For WMo3Se2S6 (Pm), I searched for the strain along [010] under uniaxial stress that gives a transverse strain of -0.11 % within 0.02 %, using calculations with r2SCAN+D3(BJ) in VASP. I could only run the calculations at -1, -0.5, +0.5 and +1 %.

For a starting point I chose +1 %. This gave -0.19 %.

The value so far was too low. Since a crystal that is stretched in one direction usually shrinks across it, I moved to -0.5 %, which gave 0.09 %.

I drew a straight line through my last two results, which crosses the target near +0.57 %. The nearest setting available was +0.5 %, giving -0.10 %.

The result is within the tolerance, which ended the search after three runs.